## Crystals of the CsCl type selected by maximum zone-centre phonon frequency without LO shift

Among 11 crystals of the CsCl type, one with a maximum zone-centre phonon frequency without LO shift of 81.8 cm⁻¹ within 5.0 cm⁻¹ is sought. Candidates are calculated one after another using PET-OMat-S in UPET.

The following table gives the known mean atomic mass of every candidate.

\begin{tabular}{lr}
\hline
candidate & mean atomic mass (u) \\
\hline
TiPt & 121 \\
FeRu & 78 \\
ZrZn & 78 \\
MgAu & 111 \\
InRh & 109 \\
TiZn & 57 \\
AgMo & 102 \\
YCd & 101 \\
CePt & 168 \\
HfZn & 122 \\
BaHg & 169 \\
\hline
\end{tabular}

The choice of candidates rests on a trend seen in earlier results for crystals of the CsCl type, where a higher mean atomic mass mostly comes with a lower maximum zone-centre phonon frequency without LO shift.

YCd is taken first and gives 120.1 cm⁻¹.

The value lies above the target. The search therefore moves to HfZn, with a higher mean atomic mass of 122 u, and obtains 158.7 cm⁻¹.

The calculation for HfZn contradicts the rule of thumb, moving the result away from the target. Other factors besides the mean atomic mass play a role, and the search continues. A result above the target calls for a crystal with a higher mean atomic mass. The next candidate, BaHg (169 u), gives 63.3 cm⁻¹.

By a linear estimate, the target corresponds to a mean atomic mass of about 160 u. CePt, whose mean atomic mass of 168 u is nearest among the remaining candidates, yields 82.0 cm⁻¹.

The result matches the target of 81.8 cm⁻¹ within the tolerance, so this is the crystal that was looked for.